Which of the 11 crystals of space group Immm has a linear thermal expansion coefficient at 300 K within 0.4 ×10⁻⁶/K of 15.5 ×10⁻⁶/K? I calculated the candidates in turn with PET-OMAD-S, using UPET 0.3.1. From earlier calculations, the Debye temperature is already available for all candidates:

\begin{tabular}{lr}
\hline
candidate & elastic Debye temperature (K) \\
\hline
VPt2 & 357 \\
CoW2B2 & 566 \\
Rb6TeSe2 & 127 \\
Ca5Se4S & 343 \\
NbPd2 & 365 \\
WSn3O8 & 453 \\
Cu2Pt & 268 \\
Hf2TiC3 & 567 \\
NiW2B2 & 553 \\
Ge3PbO8 & 495 \\
SiSn3O8 & 564 \\
\hline
\end{tabular}

The choice of the next candidate is guided by earlier results for crystals of space group Immm, in which a higher Debye temperature mostly coincided with a smaller linear thermal expansion coefficient at 300 K.

For the first candidate, NiW2B2, the linear thermal expansion coefficient at 300 K comes out as 5.9 ×10⁻⁶/K. That is too low, so the next candidate should have a lower Debye temperature: Ca5Se4S, at 343 K. It gave 15.5 ×10⁻⁶/K. With this result, the crystal sought has been found, after two runs.